# Selection of a crystal with a given maximum zone-centre phonon frequency without LO shift from a set of crystals that contain nitrogen

Which of 12 crystals that contain nitrogen has a maximum zone-centre phonon frequency without LO shift of 554.1 cm⁻¹, to within 10.0 cm⁻¹, is determined by calculating one candidate after another with PET-OMAD-S in UPET 0.3.1.

Values of mean nearest-neighbour distance from earlier calculations are given below for all candidates.

```
candidate,structure,mean nearest-neighbour distance (Å)
TaAgN2,R-3m,2.2104
GaInSbN,P3m1,2.1855
HfSiGe4N8,R3m,1.9297
Zr2TaC2N,P-3m1,2.2635
Hf3Ti3N8,Imm2,2.0066
Zr4CN3,Pm-3m,2.2901
Si3Ge3N8,R3,1.7662
Al2GaN3,P-3m1,2.0435
Zr2Hf5N7,C2/m,2.2344
Hf3CN2,P6_322,2.2701
Nb2MoCN2,P3m1,2.1547
Al3GaAs2N2,Fmm2,2.0879
```

Among crystals that contain nitrogen, earlier results indicate that the maximum zone-centre phonon frequency without LO shift is mostly lower where the mean nearest-neighbour distance is larger. This trend was used in selecting candidates.

The first candidate is HfSiGe4N8, for which a maximum zone-centre phonon frequency without LO shift of 955.2 cm⁻¹ is obtained. A crystal with a larger mean nearest-neighbour distance is required because the result lies above the target. Zr4CN3, with a mean nearest-neighbour distance of 2.2901 Å, is calculated next and gives 550.7 cm⁻¹. As this value lies within the tolerance of the target, the search among the crystals was concluded with this candidate.